Which of 14 crystals of space group P-6m2 has an effective electron mass of 0.76 mₑ, within 0.02 mₑ? The effective electron mass is calculated with r2SCAN+D3(BJ) in VASP, one candidate at a time. Earlier calculations already give the band gap of each candidate. The table below lists them.

```
candidate  band gap (eV)
AlBAsN               0.8
WMoSe2S2             0.6
AlSe                 1.5
GaTlSeS              0.3
In2TeSe              0.4
InBAsN               0.6
MoTeSe               0.5
B2PN                 0.6
InSe                 0.8
GaBN2                1.7
GaSe                 1.5
AlBPN                1.0
AlB3N4               3.0
In4Se3S              0.9
```

Past calculations on crystals of space group P-6m2 point to a trend. A larger band gap mostly comes with a larger effective electron mass. This guides the choice of candidates.

First up is AlBPN, with a result of 0.24 mₑ. The result is too low. The next pick is AlB3N4, with a larger band gap of 3.0 eV. It returns 0.75 mₑ. That result is close enough to the target of 0.76 mₑ. The search ends with this crystal.